# Locating the share of Na replaced by Rb at which NaO3 (I4/mcm) attains a given volume per atom

The aim of this series is to determine at which share of Na replaced by Rb the volume per atom of NaO3 (I4/mcm) reaches 16.702 Å³, within 0.400 Å³. Calculations with SevenNet-l3i5 in SevenNet are used to answer this. It should be noted that results can be obtained only at 0, 25, 50, 75 and 100 %.

The initial run was made at 75 % and produced 18.584 Å³. The result lies above the target. Since one run alone does not indicate the direction of change, a further calculation was performed at 50 %. It gave 16.924 Å³. This lies within the tolerance of the target, and the search is concluded after two runs.